Calculations with PBE+D3(BJ), run in VASP, are used to find the biaxial strain in the (001) plane that gives TiCl4 (P2/c) a volume per atom of 24.517 Å³ within 0.030 Å³. Runs may be made at -2.4, -1.6, -0.8 and 0 %. No other settings are possible.

Starting at 0 %, the result is 24.793 Å³. As stretching a crystal usually gives it more volume, and the present result is too high, the setting -1.6 % lies on the appropriate side. Its run gives 24.285 Å³. Drawing a straight line through the last two results places the target at about -0.87 %. The run is made at -0.8 %, the nearest setting, and gives 24.501 Å³. The target is 24.517 Å³, and this result falls within the tolerance. The search ends after three runs.